The aim was to find which of 12 crystals of three elements has a density of 7.1 g/cm³ to within 0.2 g/cm³. Candidates were calculated one after another with VASP at the AM05 level. The candidates are listed below together with their known mean atomic mass.

| candidate | structure | mean atomic mass (u) |
|---|---|---|
| La2SbO2 | I4/mmm | 86.3 |
| LaSbTe | P4/nmm | 129.4 |
| BaTiO3 | Amm2 | 46.6 |
| CeRh3B2 | P6/mmm | 78.4 |
| SrAuSi3 | I4mm | 73.8 |
| BaMoO3 | cubic perovskite | 56.3 |
| KNbO3 | cubic perovskite | 36.0 |
| PbTiO3 | cubic perovskite | 60.6 |
| LaRh3C | Pm-3m | 91.9 |
| BPO4 | I-4 | 17.6 |
| LaRhGe3 | I4mm | 91.9 |
| Ti3AlC | Pm-3m | 36.5 |

Among crystals of three elements, a higher mean atomic mass has been found in earlier results to go mostly with a higher density, and the selection was guided accordingly.

For PbTiO3, the first candidate, the density was calculated as 8.3 g/cm³. Since the value exceeded the target, BaTiO3, with a lower mean atomic mass of 46.6 u, was calculated next, yielding 6.0 g/cm³. A straight line through the last two results put the target at a mean atomic mass of about 53.3 u. Of the candidates left, BaMoO3 came nearest, at 56.3 u, and gave 7.2 g/cm³. A value of 7.2 g/cm³ was found for BaMoO3, which meets the target. The search thus required three runs.